**A target ionisation energy among films that contain gallium**

Target: an ionisation energy of 5.71 eV, give or take 0.05 eV. Candidates: 14 films that contain gallium. Method: LAK in VASP 6.6.1, one crystal per run. The geometries come from an earlier relaxation with PBE, not from the method used for the values. For every candidate, the band gap is available from earlier calculations. They are listed below.

```
candidate	crystal structure	film	band gap (eV)
Ga3SbAs2(11-20)	P3m1	8.4 Å	1.2
AlGaO3(100)	C2/m	17.7 Å	3.8
Al2Ga3N5(110)	–	8 Å, Al at the surface	2.0
GaIn4Sb3As2(11-20)	R3m	9.0 Å	1.0
AlGaIn2As4(010)	Cm	10.5 Å	1.4
Ga2In3As5(100)	I-4m2	6.4 Å	0.7
Ga3In2N5(110)	–	8 Å, In at the surface	0.4
Ga2SbAs(11-20)	P3m1	10.6 Å	1.1
CaGaGeH(11-20)	P3m1	6.2 Å	0.6
Al2GaAs2P(100)	Imm2	8.0 Å	1.8
Al3Ga3Bi2SbAs3(010)	Cm	12.8 Å	0.9
GaAlP2(11-20)	R3m	5.8 Å	1.0
Al2GaSb2As(11-20)	P3m1	8.6 Å	1.2
Al2GaSb3(11-20)	P3m1	8.8 Å	1.1
```

The choice is guided by earlier results for films that contain gallium, in which a larger band gap mostly meant a higher ionisation energy.

The first crystal calculated is Ga2In3As5(100). Result: 5.12 eV. The value falls short. A larger band gap should help, so AlGaIn2As4(010), at 1.4 eV. It gives 5.31 eV. Too low, so we go to a larger band gap: Al2GaAs2P(100) (1.8 eV), which gives 5.74 eV. That matches the target of 5.71 eV, so this crystal is the one, found after three runs.